For AlAuTe2 (P3m1), the task is to find the biaxial strain in the (0001) plane at which the mean nearest-neighbour distance equals 2.634 Å to within 0.002 Å. The runs below are PBEsol calculations done in the unnamed code. Calculations are available at -3.6, -2.4, -1.2 and 0 % and at no other settings.

We start at 0 %. This gives 2.643 Å. At this point the value is too high. It is known that stretching a crystal usually moves its atoms apart, so the search moves to -1.2 %. The result there is 2.633 Å. That is close enough to 2.634 Å, and no further runs are needed.